### Adjusting the pressure to reach a wanted volume per atom in TiTaNbRu3 (Pmm2)

Our target is a volume per atom of 14.856 Å³ for TiTaNbRu3 (Pmm2), with a tolerance of 0.020 Å³. The quantity to vary is the pressure. Calculations are done with r2SCAN in the unnamed plane-wave code. The allowed settings are 0, 2, 4 and 8 GPa, and no others.

A first calculation at 0 GPa yields 15.323 Å³.

Physics helps here: pressure lowers the volume per atom. The current value is too high. So we move to 4 GPa. Its result is 15.079 Å³.

A linear estimate from the last two runs gives about 7.7 GPa. The nearest setting we can use is 8 GPa. There the value is 14.853 Å³.

At 8 GPa we obtain 14.853 Å³. This lies within the tolerance, so the answer is 8 GPa. The search used three runs.